Goal: find the pressure at which the lattice parameter a of Si5Ge3Sn2C4 (R3m) reaches 3.1847 Å, within 0.0008 Å. Calculated with r2SCAN+rVV10 in VASP. The available settings are 0, 0.5, 1 and 1.5 GPa. Nothing in between can be run.

At 0 GPa the value is 3.1958 Å.

The result is too high. From physics, pressure usually shortens the lattice parameters. So the search goes to 1 GPa. It gives 3.1850 Å. That is within the tolerance. We stop here.